How the biaxial strain in the (0001) plane must be set to reach the wanted band gap in ZrSeS (P3m1)

Problem: at which biaxial strain in the (0001) plane does the band gap of ZrSeS (P3m1) reach 0.579 eV, to within 0.009 eV? This is answered by calculations with rev-vdW-DF2 in VASP. The runs are restricted to 0, +1, +2 and +3 %, and no other settings are available.

A first calculation at 0 % yields 0.462 eV. Since the first run was already at an end of the range and came out too low, all remaining settings lie on one side. +2 % is next and gives 0.615 eV. With the target between the values at 0 % and +2 %, we take +1 % and find 0.576 eV. The result agrees with the target of 0.579 eV within the tolerance, so no further runs are needed. By interpolation, the setting for exactly 0.579 eV is about +1.08 %.